Which of 11 crystals that contain indium has a volume per atom of 34.9 Å³, within 0.8 Å³? To find out, we calculate the volume per atom of one candidate after another with PBEsol in the unnamed code.

Known values of the mean atomic mass for the candidates are collected in this table.

| candidate | mean atomic mass (u) |
|---|---|
| InPd2Sb (P-6m2) | 112.4 |
| YAlIn2O6 (R3) | 44.2 |
| Al2In2BiAs3 (Amm2) | 89.7 |
| InCuAgPd (F-43m) | 98.2 |
| LiInCo4Se8 (F-43m) | 70.7 |
| HfInCu2 (Heusler) | 105.1 |
| GaInO3 (R32) | 46.5 |
| InSb (Pmna) | 118.3 |
| AlGaInSb3 (Cm) | 96.1 |
| InSbTe4 (Cmmm) | 124.5 |
| ZrInAgTe3 (P2_1/m) | 116.1 |

Earlier results for crystals that contain indium show that those with a higher mean atomic mass mostly have a larger volume per atom. This guides the choice of the next candidate. For ZrInAgTe3, the first crystal calculated, the result is 28.0 Å³. The result lies below the target. We therefore move to a higher mean atomic mass and calculate InSbTe4 (124.5 u), which yields 34.8 Å³. This crystal therefore meets the requirement, which completes the search.